The question is which of 11 crystals that contain tin reaches a density of 11.2 g/cm³ within 0.3 g/cm³. Each candidate gets its own AM05 calculation in Quantum ESPRESSO. The mean atomic mass is already known for every candidate and is listed below.

| candidate | structure | mean atomic mass (u) |
|---|---|---|
| CuRh2Sn | Heusler | 97.0 |
| Ba2TiSnO6 | Fm-3m | 53.7 |
| NbSnPb2O6 | P4/mmm | 72.2 |
| TiSnO4 | Cmmm | 38.4 |
| NiCuAuSn | F-43m | 109.5 |
| Ca3SnO | Pm-3m | 51.0 |
| GeSnO4 | Cmmm | 42.6 |
| TiSnO4 | F-43m | 38.4 |
| Ca6SiSnO2 | P4/mmm | 41.9 |
| GeSn | zinc blende | 95.7 |
| HfSnO4 | P-4m2 | 60.2 |

Among crystals that contain tin, a higher mean atomic mass has mostly gone with a higher density in earlier results, so I let that guide which candidate to try. For Ba2TiSnO6, the first candidate, I get 6.7 g/cm³. Too low, so I move to a higher mean atomic mass and pick GeSn (95.7 u). The result is 5.6 g/cm³. GeSn did not behave as the rule of thumb predicts and moved the value away from the target. I conclude that the mean atomic mass is not everything and continue. To bring the value up I go to a higher mean atomic mass: NiCuAuSn at 109.5 u gives 12.1 g/cm³. To bring the value down I go to a lower mean atomic mass: CuRh2Sn at 97.0 u gives 11.2 g/cm³. I stopped here, since this crystal fits the target of 11.2 g/cm³.